Target: a lattice parameter a of 5.47 Å for NiPtSiGe (Pm), with a tolerance of 0.01 Å. We vary the pressure and calculate each case with PBE in VASP. Only 0, 5, 10 and 15 GPa are possible settings for a run here.

Run one, at 5 GPa: 5.42 Å.

The current value is too low, and pressure usually shortens the lattice parameters. So the next run uses 0 GPa. The result is 5.47 Å. That lands within the tolerance around the target 5.47 Å, and we stop.